# Finding a match for a given formation energy in crystals that contain lead

There are 16 crystals that contain lead. We need one with a formation energy of -1.454 eV/atom within 0.100 eV/atom. Each candidate is run separately with PBEsol in GPAW.

From earlier calculations, the volume per atom of every candidate is known. It is listed below.

```
candidate                  volume per atom (Å³)
Fe2SnPbO6 (Fm-3m)                         11.09
Cs2Pb2Br5Cl (I4/mmm)                      39.50
CaZrTiPbO6 (Aem2)                         13.08
MgPb2Se2S (Immm)                          25.01
BaZrHfPbO6 (I-4)                          14.18
Sr3PbF8 (Pm-3m)                           16.22
CdPbS2 (P3m1)                             28.93
Sr2TiPbO6 (P4/mmm)                        13.37
RbPbI3 (cubic perovskite)                 48.85
K2CuPbI6 (Fm-3m)                          39.19
Mg2PbPBr3 (P4/mmm)                        26.17
ScTaPb2O6 (Fm-3m)                         13.31
SrPb3F8 (Pm-3m)                           16.76
Cs2PbI5Br (I4mm)                          42.40
HgPbSe (P4/nmm)                           27.29
ZrCo2PbO6 (P4/mmm)                        10.15
```

Earlier results for crystals that contain lead show that a larger volume per atom mostly goes with a higher formation energy. This guides the choice.

First candidate: Fe2SnPbO6. Its formation energy is -1.136 eV/atom.

The result is above target. We move to a smaller volume per atom and pick ZrCo2PbO6 (10.15 Å³). Result: -1.521 eV/atom.

The target was -1.454 eV/atom. This crystal meets it, so the search stops.